## Searching films with (11-20) faces for a wanted ionisation energy

Which of 9 films with (11-20) faces has an ionisation energy of 11.3 eV, within 0.1 eV? To answer this, we run HSE06@PBE calculations in GPAW 26.7.0, one candidate at a time. The crystal structures come from an earlier relaxation with r2SCAN.

From earlier calculations, I already know the band gap of every candidate:

```
candidate       crystal structure    film  band gap (eV)
MgZnSeS(11-20)                R3m   8.0 Å          3.538
MgGeN2(11-20)                 R3m   4.8 Å          1.806
GaInS3(11-20)                 R3c   9.5 Å          2.008
MgHgTe2(11-20)                R3m   6.9 Å          1.980
Ca2BrN(11-20)                R-3m   5.5 Å          1.424
GaInP2(11-20)                P3m1   4.0 Å          2.600
Zn2BeS3(11-20)               P3m1   5.5 Å          3.560
CsSbF6(11-20)                 R-3  11.3 Å          7.850
AlInAs2(11-20)                R3m   6.3 Å          1.062
```

Earlier results show a trend for films with (11-20) faces. When their band gap is larger, their ionisation energy is mostly higher as well, so I let this guide the choice. We start with Ca2BrN(11-20), whose ionisation energy comes out at 3.5 eV. The value falls short of the target. We therefore try CsSbF6(11-20), which has a larger band gap of 7.850 eV, and obtain 11.3 eV. The result falls within the tolerance, so this is the crystal the search is after.